Using the unnamed code with r2SCAN, we searched for the strain along [001] under uniaxial stress that brought the mean nearest-neighbour distance of Ga2Te5 (I4/m) to 2.717 Å, within a tolerance of 0.001 Å. Only the settings -2.4, -1.2, 0, +1.2 and +2.4 % were available for the calculations.

The search began at 0 %, which gave 2.707 Å. The next step followed from the fact that stretching a crystal usually moves its atoms apart. Given that the value so far was too low, +2.4 % was evaluated and produced 2.717 Å. The target of 2.717 Å was thus met within the tolerance, and no further runs were made.